## Selection of a crystal by formation energy among crystals of space group R-3m

The task is to find which of 13 crystals of space group R-3m has a formation energy of -0.89 eV/atom, within 0.09 eV/atom. The formation energy is calculated for one candidate at a time with r2SCAN+D3(BJ) in GPAW 26.7.0.

Values of mean nearest-neighbour distance for each candidate, from earlier calculations, are listed below.

| candidate | mean nearest-neighbour distance (Å) |
|---|---|
| NaBiF4 | 2.332 |
| CdCl2 | 2.636 |
| NbS2 | 2.471 |
| Bi2Te3 | 3.096 |
| Sr2N | 2.597 |
| Bi2Se3 | 2.895 |
| ScHO2 | 1.433 |
| Li9PN2 | 1.990 |
| Bi2TeSe2 | 2.941 |
| AgBiF4 | 2.348 |
| In2Te3 | 2.926 |
| LiBiF4 | 2.213 |
| CdBr2 | 2.784 |

Earlier results show that formation energies of crystals of space group R-3m mostly rise with their mean nearest-neighbour distances. The choice of candidates follows this. The first candidate is AgBiF4. Its formation energy comes out as -2.06 eV/atom. Too low. Moving to a larger mean nearest-neighbour distance, the next run is Bi2Se3 (mean nearest-neighbour distance 2.895 Å), with a result of -0.44 eV/atom. From a straight line through the two most recent results, the target lies at a mean nearest-neighbour distance of about 2.743 Å. The next run is therefore CdBr2 (mean nearest-neighbour distance 2.784 Å), giving -1.24 eV/atom. The search ends without a match. Based on the results so far and the selection rule, the wanted crystal should have a mean nearest-neighbour distance between 2.784 Å and 2.895 Å, but none of the remaining candidates falls in that range. The closest result was that of CdBr2, at -1.24 eV/atom.